Searching crystals that contain aluminium for a crystal of given mean nearest-neighbour distance

Out of 16 crystals that contain aluminium, which has a mean nearest-neighbour distance of 2.321 Å, within 0.030 Å? I computed candidates one after another with LDA in VASP 6.6.1. Each candidate's mean atomic mass is known in advance:

| candidate | structure | mean atomic mass (u) |
|---|---|---|
| AlCo2Ag | P4/mmm | 63.18 |
| LuYAl2O6 | I-42m | 41.38 |
| AlInAsP | R3m | 61.92 |
| YAlO3 | R-3 | 32.78 |
| AlCoNiAs | Pmc2_1 | 54.88 |
| AlW3 | Fm-3m | 144.63 |
| AlIn3O6 | R32 | 46.74 |
| ScAl2N3 | Cm | 23.49 |
| AlGa2P3 | P3m1 | 43.23 |
| AlGaInSb3 | P3m1 | 96.13 |
| Ta3Al3N8 | P-6 | 52.56 |
| Al2AsN | Pmn2_1 | 35.72 |
| AlCoTeSe | P3m1 | 73.12 |
| Al2In2AsP3 | Pmm2 | 56.43 |
| Cs4VAlP4 | I222 | 73.35 |
| Al3Ga5Sb4AsN3 | P3m1 | 64.60 |

Going by past results for crystals that contain aluminium, those with a higher mean atomic mass mostly show a larger mean nearest-neighbour distance, and the candidate is chosen accordingly.

First candidate AlCoTeSe, result 2.507 Å. Above the target. A lower mean atomic mass is tried with AlCoNiAs (54.88 u), which gives 2.305 Å. This crystal fits, so the search stops.